This search sought the biaxial strain in the (001) plane giving SrTiO3 (cubic perovskite) a minimum direct gap of 2.114 eV, within 0.004 eV. All runs used PBE with CP2K 2026.2. Runs were possible only at -1, 0, +1 and +2 %.

Run 1 was made at +2 % and gave 2.072 eV.

An initial value below the target, obtained at the limit of the range, left settings on only one side to try. Next was +1 %: 2.113 eV. As this lay within the tolerance, the search stopped here, having used two runs.